Identifying a crystal with a set band gap among crystals of space group P3m1 that contain nitrogen

Which of 15 crystals of space group P3m1 that contain nitrogen has a band gap of 3.3 eV, within 0.1 eV? We calculate band gap for one candidate at a time, at the revPBE level with SIESTA. All structures had previously been relaxed at the PBEsol level.

The mean atomic mass of each candidate is already known and listed below.

```
candidate	mean atomic mass (u)
Zr3Hf2NbN6	67
YScInN3	48
TaNbVN3	61
YAl3Ga2N6	33
Al7InN8	26
ScAlN2	25
InAlN2	42
Al3InN4	31
ScAlInN3	38
YScGaN3	41
In2AsN	80
B2PN	17
Al5GaN6	24
GaAlN2	31
GaAl3N4	26
```

The choice of candidates relies on a trend from earlier results for crystals of space group P3m1 that contain nitrogen: a higher mean atomic mass mostly goes with a smaller band gap.

1. For Zr3Hf2NbN6, the first candidate, the calculated band gap is 0.0 eV.
2. Next is Al5GaN6, whose mean atomic mass of 24 u is lower. Its result is 3.7 eV.
3. Since the value is too high, Al3InN4 is tried next, having a higher mean atomic mass of 31 u. It yields 1.6 eV.
4. A straight line through the last two results puts the target at a mean atomic mass of about 25 u. Closest among those left is ScAlN2 (25 u), which gives 3.3 eV.

This identifies the crystal sought, which concludes the search.